Which of 8 crystals that contain nitrogen has a minimum direct gap of 2.8 eV, within 0.1 eV? We calculate the minimum direct gap for one candidate at a time, with LDA in Quantum ESPRESSO 7.5. The structures used here come from an earlier relaxation with PBE.

The mean atomic mass is already known for every candidate. The table lists it.

\begin{tabular}{lr}
\hline
candidate & mean atomic mass (u) \\
\hline
Si3Ge3N8 (C2) & 29.59 \\
ScAl2GaN4 (Pm) & 28.08 \\
Si3Ge3N8 (P-6) & 29.59 \\
Zr3N4 (I-43d) & 47.10 \\
Sc2AlIn2N5 (Imm2) & 41.66 \\
Sn3N4 (I-43d) & 58.88 \\
Y2ScInN4 (C2/m) & 49.20 \\
GaN (wurtzite) & 41.87 \\
\hline
\end{tabular}

For crystals that contain nitrogen, earlier results link mean atomic mass and minimum direct gap. Where the mean atomic mass is higher, the minimum direct gap is mostly smaller. This helps us pick candidates.

1. The search begins with ScAl2GaN4, which gives 3.2 eV.
2. Too high. We need a higher mean atomic mass, so we take Si3Ge3N8 (P-6) (29.59 u). It gives 2.8 eV.

This is the crystal we want. It took two runs to find it.